Here is the search for a minimum direct gap of 0.33 eV, within 0.08 eV, among 12 crystals of space group P3m1. The minimum direct gap was calculated for one candidate at a time, with r2SCAN in VASP 6.6.1. For each candidate, the volume per atom is known from earlier work, and I've listed it below.

| candidate | volume per atom (Å³) |
|---|---|
| AlGa2As3 | 22.81 |
| Si3Ge2Sn | 23.21 |
| Sn3TeSeS | 28.37 |
| Sc3Ga5N8 | 12.59 |
| HfSi2GeO8 | 20.69 |
| Zn2BeTeSe2 | 22.69 |
| Zn3Cd3TeS5 | 23.90 |
| Al2Ga4As3P3 | 21.54 |
| CdPbS2 | 29.95 |
| AlGa3Sb4 | 29.02 |
| MgSnTeSe | 33.83 |
| MgZn7Se2S6 | 20.69 |

Among crystals of space group P3m1, a larger volume per atom usually goes with a smaller minimum direct gap, at least in earlier results. That steered which candidates I picked.

1. Sc3Ga5N8 was calculated first and gave a minimum direct gap of 2.45 eV.
2. That is too high, so the next candidate had a larger volume per atom: Al2Ga4As3P3, at 21.54 Å³. It gave 1.24 eV.
3. Drawing a straight line through the two latest results gives about 28.27 Å³ for the volume per atom. Sn3TeSeS, at 28.37 Å³, is the nearest of the remaining crystals, and its result was 0.30 eV.

This crystal fits the target, so no further candidates needed checking.